The runs below search for the biaxial strain in the (0001) plane that gives Y2Sc2GaN5 (R3m) a density of 5.69 g/cm³, allowing 0.01 g/cm³ either way. They were done with PBEsol in VASP. Calculations exist at -3, -2, -1 and 0 %. Settings in between were not run.

The first setting tried is -3 %, and the result is 5.88 g/cm³.

At this point the value is too high. The search continues on the side given by the fact that stretching a crystal usually lowers its density, which leads to -1 % and a result of 5.70 g/cm³.

This is within the tolerance, and the search ends after two runs.